To find out which shear strain between [001] and [110] gives ZnS (zinc blende) a minimum direct gap of 2.09 eV, within 0.01 eV, we carry out a series of PBE calculations in FLEUR. These calculations start from structures previously relaxed with PBEsol. Calculations are available only at the following settings: 0, +2.25, +4.5 and +6.75 %.

Starting at +2.25 %, the result is 2.18 eV. Being above the target, this result calls for a second run to find the trend. At 0 % we obtain 2.24 eV.

Since that step took us further from the target, we turn round and try +6.75 %. It yields 2.00 eV. A straight line through the last two runs reaches the target at about +4.2 %. The nearest available setting is +4.5 %, which gives 2.09 eV. Since this agrees with 2.09 eV within the tolerance, the search is complete after four runs.